### Exercise: tuning the minimum direct gap of Al3SbAs2 (P3m1) through the shear strain between [11-20] and [1-100]

The task is to find the shear strain between [11-20] and [1-100] that brings the minimum direct gap of Al3SbAs2 (P3m1) to 0.363 eV, within 0.020 eV. Each run is a calculation with PBE in VASP. Only the settings 0, +2.25, +4.5 and +6.75 % are available for the calculations.

At 0 %, the calculation gives 0.575 eV. The first setting lies at the end of the range. Its value is too high. So the search continues on the one side that is left, with +4.5 %. This gives 0.366 eV. The result agrees with the target 0.363 eV within the tolerance. We stop after two runs.